You vary the biaxial strain in the (11-20) plane for Na3Sb (P6_3/mmc) until its band gap comes to 1.69 eV within 0.02 eV. The calculations run in GPAW with GLLB-SC. All calculations use geometries relaxed beforehand with PBEsol. For this task, you pick your runs from -2.4, -1.2, 0, +1.2 and +2.4 % and from nothing else.

Run one uses 0 % and returns 1.94 eV.

Too high, and with only one point you cannot tell the direction. The next run, at +2.4 %, gives 1.68 eV. This lies within the tolerance, so the search stops.